**Choosing the share of S replaced by Se that gives ZnCd4S5 (Cm) a wanted lattice parameter b**

The question here is at which share of S replaced by Se the lattice parameter b of ZnCd4S5 (Cm) reaches 4.20 Å, within 0.01 Å, and we answer it with PET-OMAD-S calculations in UPET 0.3.1. Keep in mind, though, that runs are possible at 0, 20, 60, 80 and 100 % and nowhere in between.

Beginning at 60 %, the result is 4.13 Å.
Too low, but one run alone doesn't show the direction, so we try 100 % next and get 4.22 Å.
So the target lies between the results at 60 % and 100 %, and the next run goes at 80 %, in between. It gives 4.17 Å.
No available setting reaches the target. Between 80 % and 100 %, which are neighbours, the results straddle 4.20 Å without either landing within the tolerance. The closer result belongs to 100 %, at 4.22 Å, and if we draw a straight line between the two points, the target falls at about 92 %.